### Selection of films with (10-11) faces with a given ionisation energy

Which of 10 films with (10-11) faces has an ionisation energy of 4.93 eV, within 0.10 eV? The ionisation energy is calculated with HSE06 in VASP, one candidate at a time. The crystal structures were relaxed beforehand with PBEsol.

The table below lists the band gap of each candidate from earlier calculations.

<table>
<tr><th>candidate</th><th>crystal structure</th><th>film</th><th>band gap (eV)</th></tr>
<tr><td>Mg3P2(10-11)</td><td>P-3m1</td><td>12.5 Å</td><td>2.13</td></tr>
<tr><td>Si6SeO11(10-11)</td><td>–</td><td>14 Å, Se at the surface</td><td>2.51</td></tr>
<tr><td>Ge(10-11)</td><td>P6_3/mmc</td><td>7.7 Å, H-capped</td><td>1.68</td></tr>
<tr><td>Sc2O3(10-11)</td><td>R-3c</td><td>8.8 Å</td><td>5.03</td></tr>
<tr><td>Ag6TeO6(10-11)</td><td>R-3</td><td>10.0 Å</td><td>1.18</td></tr>
<tr><td>TiZnO3(10-11)</td><td>R-3</td><td>8.4 Å</td><td>4.45</td></tr>
<tr><td>Si6SO11(10-11)</td><td>–</td><td>14 Å, S at the surface</td><td>2.38</td></tr>
<tr><td>SiO2(10-11)</td><td>–</td><td>14 Å, O at the surface</td><td>3.93</td></tr>
<tr><td>Na3Sb(10-11)</td><td>P6_3/mmc</td><td>8.3 Å</td><td>0.82</td></tr>
<tr><td>TiO2(10-11)</td><td>P6_222</td><td>7.8 Å</td><td>5.08</td></tr>
</table>

The choice is guided by earlier results for films with (10-11) faces, in which a larger band gap mostly coincides with a higher ionisation energy.

The search begins with SiO2(10-11). Its ionisation energy is 8.10 eV. The value is too high, so we turn to Na3Sb(10-11), whose band gap is smaller at 0.82 eV. Its result is 3.09 eV. A straight line through the last two results puts the target at a band gap of about 1.96 eV. Of the remaining candidates, Mg3P2(10-11) comes nearest (2.13 eV) and gives 6.02 eV. A linear estimate from the last two results places the target near a band gap of 1.64 eV. The closest remaining candidate is Ge(10-11), at 1.68 eV, with 4.89 eV. The crystal matches the target value 4.93 eV within the tolerance, which ends the search.